Which thickness of a film with (11-20) faces gives Zn3HgS4 (P3m1) a minimum direct gap of 3.30 eV, within 0.04 eV? We find out by calculation with HISS in the unnamed code. Structure relaxation was done separately, with HSE06. Only the settings 3.9, 5.8, 7.7 and 9.6 Å are open to us.

The search starts at 9.6 Å, which gives 3.08 eV.

The search starts at the edge of the range of settings. That first value is already too low. So every remaining candidate lies on one side. Next comes 7.7 Å. The result is 3.32 eV.

That result is close enough to the target of 3.30 eV. The search stops here.